Target: a maximum zone-centre phonon frequency without LO shift of 448 cm⁻¹, within 10 cm⁻¹. Candidates: 9 crystals of three elements. Each is calculated in turn with PBE in the unnamed code.

Known values of the volume per atom from earlier calculations are listed for all candidates.

| candidate | structure | volume per atom (Å³) |
|---|---|---|
| ZrHfS4 | P-4m2 | 20.7 |
| ScIrSi3 | I4mm | 16.5 |
| Al3InO6 | Cm | 10.9 |
| Mn2HgPb | P4/mmm | 20.2 |
| TaRuO4 | Cmmm | 11.5 |
| HfTi4N5 | R-3m | 10.0 |
| Lu2Ru3Si5 | Ibam | 16.0 |
| Cs3FeF6 | Fm-3m | 22.3 |
| CaHfO3 | cubic perovskite | 13.9 |

Guide for the search: earlier results for crystals of three elements. In these, the maximum zone-centre phonon frequency without LO shift is mostly lower where the volume per atom is larger.

The first calculation is for Mn2HgPb. The result is 128 cm⁻¹. Since the value is too low, CaHfO3 follows. Its volume per atom of 13.9 Å³ is smaller. The calculation gives 602 cm⁻¹. The last two results define a straight line. It reaches the target near a volume per atom of 15.9 Å³. Lu2Ru3Si5 is the nearest candidate left, at 16.0 Å³. It gives 459 cm⁻¹. A straight line through the last two results puts the target at a volume per atom of about 16.2 Å³. Among those left, ScIrSi3 comes nearest, at 16.5 Å³. It gives 443 cm⁻¹. The tolerance is met. This crystal is the result of the search.